# Crystals of space group P-1: picking a crystal by its bulk modulus

We search 13 crystals of space group P-1 for a bulk modulus of 221.32 GPa within 7.00 GPa, computing one candidate at a time with PET-OMAD-S in UPET 0.3.1.

The table below lists the volume per atom of each candidate, taken from earlier calculations.

```
candidate      volume per atom (Å³)
HfWO4                          10.8
Pd2PtSnTe4                     23.9
Hf4ZnAl2Ga4Ag                  16.6
Si4GeC                         16.6
Sc2Al3GaN6                      9.5
CuIr                           13.5
HfTa2Nb2C5                     11.2
RuSb4                          25.1
Sb4Te3Se3                      28.9
TaNbRe2Si8                     13.6
TaVS5                          18.4
ZrHfPb4                        24.7
RuAs4                          18.8
```

The choice follows a trend from earlier results for crystals of space group P-1. Where the volume per atom is larger, the bulk modulus is mostly lower.

First you compute TaNbRe2Si8 and get 197.61 GPa. The value is too low. Next is HfTa2Nb2C5, whose volume per atom of 11.2 Å³ is smaller, and the result is 277.52 GPa. From a linear estimate, the target sits at a volume per atom of about 12.9 Å³. CuIr, with 13.5 Å³, is the nearest candidate left and gives 216.66 GPa. That matches the target of 221.32 GPa, and the search ends after three runs.